### Search over biaxial strain in the (001) plane for a specified minimum direct gap of Na12CuAgAu2O8 (Amm2)

The aim is to find the biaxial strain in the (001) plane that brings the minimum direct gap of Na12CuAgAu2O8 (Amm2) to 1.486 eV, within a tolerance of 0.006 eV. The calculations are carried out with PBE in the unnamed plane-wave code. It should be recorded that runs were possible at -3, -2, -1 and 0 % and at no other settings.

Starting at 0 %, the calculation yielded 1.451 eV.

Because the first run was made at the extreme setting and its result was too low, the search can proceed in one direction only. The run at -2 % followed and gave 1.528 eV.

A linear estimate from the last two results places the target near -0.9 %. The run at -1 %, the closest setting available, gave 1.490 eV.

This meets the target of 1.486 eV: at -1 %, the result is 1.490 eV. The search took three runs.